AlInAs2 (R3m): choosing the biaxial strain in the (0001) plane to obtain a given volume per atom

To find the biaxial strain in the (0001) plane that brings the volume per atom of AlInAs2 (R3m) to 25.51 Å³ within 0.03 Å³, a series of PBEsol calculations was run in VASP. Calculations are, however, available only at -0.5, 0, +0.5 and +1 %, so the answer must be drawn from these settings alone.

The first run, at -0.5 %, gives 25.31 Å³. Because stretching a crystal usually gives it more volume, a value that is too low indicates which side of the range to explore. The next run, at +0.5 %, yields 25.67 Å³.

On a linear estimate, the target should be met at approximately +0.06 %. The closest setting on offer is 0 %, and there the result is 25.49 Å³. The target of 25.51 Å³ is thereby met to within the tolerance, and the search stops here.